Which of 9 crystals that contain sulfur has a minimum direct gap of 1.1 eV, within 0.1 eV? The minimum direct gap is calculated with HSEsol in VASP, one candidate at a time. The geometries used here had been relaxed with PBE. The candidates are listed below together with their known mean atomic mass.

| candidate | structure | mean atomic mass (u) |
|---|---|---|
| Mg3SO2 | P-3m1 | 22.8 |
| La2ZrS2N2 | P-6m2 | 65.9 |
| CaTi2PbSO5 | Amm2 | 45.5 |
| Sn2Pb3SeS4 | Cm | 106.6 |
| Pb6Se5S | C2/m | 139.2 |
| Cu2H2SO | Pm | 29.5 |
| Be2Cd2TeS3 | P3m1 | 58.3 |
| Ge5Te3SeS | Cm | 85.7 |
| Cu3TeS3Cl | R3m | 56.2 |

Among crystals that contain sulfur, those with a higher mean atomic mass have mostly been found to have a smaller minimum direct gap. The choice is guided accordingly.

For Sn2Pb3SeS4, the first candidate, a minimum direct gap of 0.4 eV is calculated. Since the result is too low, a lower mean atomic mass is required. The candidate La2ZrS2N2 (65.9 u) gives 1.1 eV. This is the crystal that was sought, and the search ends after two runs.